Using r2SCAN in VASP, the electron affinity is calculated for one candidate after another, in order to find which of 8 films with (100) faces that contain tellurium reaches 4.342 eV within 0.030 eV. The geometries used here come from a relaxation carried out beforehand with PBEsol. For each candidate, the band gap has already been calculated. The values are as follows.

```json
[
  {"candidate": "Te8Se(100)", "crystal structure": "C2", "film": "14.8 Å", "band gap (eV)": 0.657},
  {"candidate": "Pb3Te2S(100)", "crystal structure": "I4/mmm", "film": "8.9 Å", "band gap (eV)": 0.920},
  {"candidate": "Pb5TeSe4(100)", "crystal structure": "C2/m", "film": "12.6 Å", "band gap (eV)": 0.865},
  {"candidate": "LiSbTe2(100)", "crystal structure": "P-42_1m", "film": "14.6 Å", "band gap (eV)": 0.654},
  {"candidate": "GaInTe5(100)", "crystal structure": "I-4", "film": "11.9 Å", "band gap (eV)": 1.200},
  {"candidate": "IrSbTe(100)", "crystal structure": "Pca2_1", "film": "12.8 Å", "band gap (eV)": 0.317},
  {"candidate": "Y2TeO2(100)", "crystal structure": "I4/mmm", "film": "3.9 Å", "band gap (eV)": 1.572},
  {"candidate": "MgHg2Te2S(100)", "crystal structure": "Imm2", "film": "8.9 Å", "band gap (eV)": 0.890}
]
```

The choice is guided by earlier results for films with (100) faces that contain tellurium: where the band gap is larger, the electron affinity mostly takes a smaller value. Starting with IrSbTe(100), the calculated electron affinity is 4.615 eV. The result lies above the target. The next choice is therefore LiSbTe2(100), whose band gap of 0.654 eV is larger. Its result is 4.323 eV. This lies within the tolerance, and the crystal is accordingly the one sought.